Finding the strain along [100] under uniaxial stress that gives Hf6CN5 (C2/m) a target density

At which strain along [100] under uniaxial stress does the density of Hf6CN5 (C2/m) reach 13.44 g/cm³, within 0.01 g/cm³? You answer this with PBE calculations in VASP 6.6.1. You can run the calculation only at -1.6, -0.8, 0, +0.8 and +1.6 %.

The first run, at 0 %, gives 13.51 g/cm³. The current value is too high. From physics we know that stretching a crystal usually lowers its density, so +1.6 % is the sensible next choice. It yields 13.37 g/cm³. A linear estimate from the last two runs points to about +0.80 %. You take the closest setting, +0.8 %, and get 13.44 g/cm³. This lies within the tolerance, so the search stops.